Which of 12 crystals of two elements has a volume per atom of 17.50 Å³, within 0.90 Å³? We calculate the volume per atom one candidate at a time with vdW-DF in VASP.

Known values of the mean atomic mass for the candidates:

| candidate | structure | mean atomic mass (u) |
|---|---|---|
| SiC | P6_3mc | 20.0 |
| CdS | wurtzite | 72.2 |
| SnS2 | CdI2 type | 60.9 |
| TiSi2 | Fddd | 34.7 |
| InAs | wurtzite | 94.9 |
| HfSi2 | Cmcm | 78.2 |
| LaTe | rock salt | 133.3 |
| InPd | CsCl type | 110.6 |
| GaSb | zinc blende | 95.7 |
| NaI | rock salt | 74.9 |
| CdO | rock salt | 64.2 |
| ScF3 | ReO3 type | 25.5 |

For crystals of two elements, those with a higher mean atomic mass mostly have a larger volume per atom. We use this to choose the next candidate.

We start with InAs, which gives 31.18 Å³.

This is too high, so we pick a crystal with a lower mean atomic mass: TiSi2, at 34.7 u. It gives 14.78 Å³.

That falls short. A higher mean atomic mass should help, so we take CdO with 64.2 u. It yields 14.21 Å³.

This breaks the rule of thumb: CdO lands further from the target. The mean atomic mass is only a rough guide. The search goes on. Since the result is too low, the next candidate has a higher mean atomic mass: HfSi2, at 78.2 u, giving 17.09 Å³.

This is the crystal we wanted. We stop here.